### Choosing the biaxial strain in the (11-20) plane at which Mg3SeS2 (P-3m1) attains a required minimum direct gap

We want the biaxial strain in the (11-20) plane at which Mg3SeS2 (P-3m1) has a minimum direct gap of 4.436 eV, within 0.030 eV. To find it, runs are made with G0W0@PBE in ABINIT 10.8.3. All structures had first been relaxed with LDA, and the calculations were then done on them. A run may be requested at -2, -1, 0, +1 and +2 %, but not at any other setting.

We begin at 0 %, which gives 4.292 eV. Too low, then. Since one run alone does not indicate the direction, we make a second at +1 % and obtain 4.085 eV. A linear estimate from the last two runs puts the target at roughly -0.7 %. We therefore run at -1 %, the closest available setting, and obtain 4.378 eV. The last step helped but did not reach the target. The next run, further along at -2 %, gives 4.448 eV. That is close enough to the target to count, and the search ends here. Between the runs, the value should equal 4.436 eV exactly at about -1.83 %, by interpolation.